For RbAlCuN2 (P-4m2), the aim is to find the biaxial strain in the (001) plane at which the density comes to 4.083 g/cm³ within 0.006 g/cm³. Calculations with PBEsol, carried out in the unnamed code, settle the matter. It should be kept in mind that the available settings are restricted to 0, +0.5, +1 and +1.5 %, and no calculation can be performed between or beyond them.

At 0 %, the starting point, the result is 4.100 g/cm³.
It is known that stretching a crystal usually lowers its density. With the current value too high, this fixes the side on which the search must continue, and the run with +0.5 % returned 4.071 g/cm³.
Between 0 % and +0.5 % there is no further setting to try, and neither of them brings the result within the tolerance of the target. The closest approach is that of +0.5 %, which gives 4.071 g/cm³. If the result varied linearly between the two, it would reach 4.083 g/cm³ at about +0.29 %.